Search over pressure for a chosen lattice parameter a of CdPbAs2 (P-4m2)

The lattice parameter a of CdPbAs2 (P-4m2) was to be brought to 4.430 Å, within 0.008 Å, by choosing the pressure. Each run used PBE in SIESTA. Runs were possible only at 0, 2, 4 and 8 GPa.

A first calculation at 0 GPa returned 4.478 Å. The last value came out too high. As pressure usually shortens the lattice parameters, the appropriate side was clear, and 2 GPa produced 4.425 Å. The tolerance was met at this point, and the search for 4.430 Å was complete.